At which biaxial strain in the (001) plane does the strain normal to the plane of TiGeO4 (I-4m2) reach 1.4 %, within 0.3 %? We answer this with PBEsol calculations in VASP. We can run the calculations only at -2.4, -1.2, +1.2 and +2.4 %.

We begin with -2.4 %, which gives 3.0 %.

So far the result is too high. We know that a crystal that is stretched in a plane usually gets thinner across it, so the next run uses +1.2 % and gives -1.3 %.

A straight line through the last two runs reaches the target at about -1.1 %. The nearest available setting is -1.2 %, which gives 1.4 %.

That is within the tolerance, so no further runs are needed.